Which of 13 crystals that contain scandium has a band gap of 1.37 eV, within 0.10 eV? The band gap is calculated with r2SCAN+rVV10 in VASP, one candidate at a time. Before these calculations, the structures had been relaxed with another method, PBEsol.

For all candidates the mean atomic mass is known beforehand. The table below gives it.

\begin{tabular}{lrr}
\hline
candidate & structure & mean atomic mass (u) \\
\hline
Sc2AlGa3P6 & P31m & 42.7 \\
Sc2GeTe2Se2 & I-4m2 & 82.2 \\
Y2Sc2AlN5 & R3m & 36.5 \\
ScN & rock salt & 29.5 \\
ScGa3O6 & R-3 & 35.0 \\
ScGa3O6 & P-3m1 & 35.0 \\
Sc2GaPt8Sb & R3m & 153.5 \\
YSc3InN5 & I4mm & 40.9 \\
Sc3AlN4 & P-6m2 & 27.2 \\
RbMg4ScAs4 & P2/m & 52.7 \\
YScInN3 & Imm2 & 48.5 \\
Sc3AlPb & Pm-3m & 73.8 \\
Y2ScAlN4 & R3m & 38.2 \\
\hline
\end{tabular}

For crystals that contain scandium, previous results suggest a simple guide: where the mean atomic mass is higher, the band gap is mostly smaller. The candidates are picked with this in mind.

We begin with YSc3InN5. Its band gap comes out as 0.53 eV. The result falls short, and the next choice is ScN, whose mean atomic mass of 29.5 u is lower. It yields 0.26 eV. With ScN the value moved away from the target. The mean atomic mass is a useful guide but not a complete one, so we continue. Since the result lies below the target, we turn to a crystal with a lower mean atomic mass. This is Sc3AlN4, at 27.2 u, and it gives 1.35 eV. This crystal is the one that was looked for, so the search ends here.